## Finding the thickness of a film with (110) faces that gives BP (zinc blende) a chosen mean nearest-neighbour distance

At which thickness of a film with (110) faces does the mean nearest-neighbour distance of BP (zinc blende) come to 1.9436 Å? The tolerance is 0.0020 Å. To answer this, I ran PET-MAD-S 1.6 calculations in UPET. Results can be computed for 6.4, 9.6, 12.8 and 16 Å, but not for any other setting.

The first calculation is at 12.8 Å. The result is 1.9387 Å. So far the value is too low. A single run cannot show the direction. The next run is at 6.4 Å. It gives 1.9114 Å.

The value moved away from the target. I therefore switched to the other side, to 16 Å. The result is 1.9441 Å. The target of 1.9436 Å is met within the tolerance. The search took three runs.